Our target is a formation energy of −0.2114 eV/atom, with a tolerance of 0.0300 eV/atom. The candidates are 15 crystals that contain indium. We compute their formation energies one by one with r2SCAN in GPAW.

For all candidates, the mean atomic mass is known in advance. The values are as follows.

```
candidate     structure  mean atomic mass (u)
GaInP2             P3m1                 61.62
In5AsP4              Cm                 77.29
MgIn4CdS8         F-43m                 60.89
InAlN2            I-42d                 42.45
LuInCuAu          F-43m                137.58
In2CdS4            Ama2                 67.18
Al3InSb4          P-43m                 85.35
YInN2              P3m1                 57.94
ScIn3N4              Pm                 55.68
AgInTe2         P-42_1m                119.47
InAsO4           P3_121                 42.29
In6Se              R-3m                109.70
In3Ni2Cu3Pd4       P3m1                 89.85
In3As2P            Imm2                 87.55
InAuPdSb          F-43m                134.99
```

For crystals that contain indium, earlier results link the mean atomic mass to the formation energy. A higher mean atomic mass mostly comes with a higher formation energy. The search follows this trend. The search begins with ScIn3N4, which gives −0.5378 eV/atom. The result falls short of the target. The next candidate should have a higher mean atomic mass. We take Al3InSb4, whose mean atomic mass is 85.35 u, and obtain −0.2654 eV/atom. From the last two points, a straight line predicts a mean atomic mass of roughly 91.23 u. The nearest remaining crystal is In3Ni2Cu3Pd4, with 89.85 u. It yields −0.2194 eV/atom. This lies within the tolerance. The search therefore stops at this crystal.